Searching over the biaxial strain in the (0001) plane for a target in-plane stress in AlCuO2 (R-3m)

The task is to find the biaxial strain in the (0001) plane at which AlCuO2 (R-3m) has an in-plane stress of 4.24 GPa, allowing a deviation of 0.80 GPa. To do so, we perform calculations with PET-OMAD-S in UPET. The calculations can be carried out only at the following settings: -2.4, -1.2, +1.2 and +2.4 %.

The first run, at −2.4 %, gives −9.32 GPa.

The current value is too low. From physics we expect the following: more stretching needs more tensile stress. Following this, we continue with +1.2 % and obtain 3.89 GPa. The result meets the target of 4.24 GPa within the tolerance, and no further runs are needed.